The question here is at which strain along [100] under uniaxial stress the volume per atom of TaNbMoP3 (Amm2) comes within 0.010 Å³ of 15.397 Å³. I answered it with PET-MAD-S 1.6 calculations in UPET. Calculations are possible at -2, -1, 0, +1 and +2 % only, and at no other setting.

At 0 %, the first run gives 15.341 Å³. So far the value is too low. Since stretching a crystal usually gives it more volume, I moved to +1 %, which gives 15.394 Å³. With this result the search is finished, after two runs in total.